## Selecting from indium vacancies a crystal with a chosen defect formation energy

Here the search runs over 13 indium vacancies. The aim is a defect formation energy of 3.3 eV, within 0.2 eV, and each candidate is calculated separately with PBE in VASP 6.6.1.

Earlier calculations give the outward shift of the neighbours of every candidate. These values are collected in the following table.

```
candidate   crystal structure                                      defect  mean outward shift of neighbours (Å)
AlInSbP                   R3m                In vacancy, cell of 27 atoms                                 -0.13
ScAlInN3                 P3m1                In vacancy, cell of 23 atoms                                  0.10
Al3GaIn2N6               P3m1  In vacancy (site 2 of 2), cell of 35 atoms                                  0.04
InBSbP                    R3m                In vacancy, cell of 27 atoms                                 -0.34
GaIn5N6                  P3m1  In vacancy (site 2 of 5), cell of 35 atoms                                  0.23
AlIn3N4                    Pm  In vacancy (site 2 of 3), cell of 31 atoms                                  0.12
GaInAg2S4                 I-4                In vacancy, cell of 31 atoms                                 -0.07
In6As5P                  P3m1  In vacancy (site 1 of 6), cell of 35 atoms                                 -0.33
AlInAsP                   R3m                In vacancy, cell of 27 atoms                                 -0.36
InMo6As                  Pm-3                In vacancy, cell of 31 atoms                                 -0.12
GdInN2                   R-3m                In vacancy, cell of 27 atoms                                  0.19
InAlN2                   P3m1  In vacancy (site 3 of 3), cell of 35 atoms                                  0.10
GaInCu2S4                 I-4                In vacancy, cell of 31 atoms                                 -0.11
```

Earlier results for indium vacancies show that those with a larger outward shift of the neighbours mostly have a higher defect formation energy. This guides the choice of the next candidate.

The search starts with the In vacancy in AlIn3N4. Its defect formation energy is 5.9 eV. Since the value is too high, the next candidate is the In vacancy in In6As5P, with a smaller outward shift of the neighbours of -0.33 Å. Its result is 3.2 eV. This crystal is therefore the one we were looking for.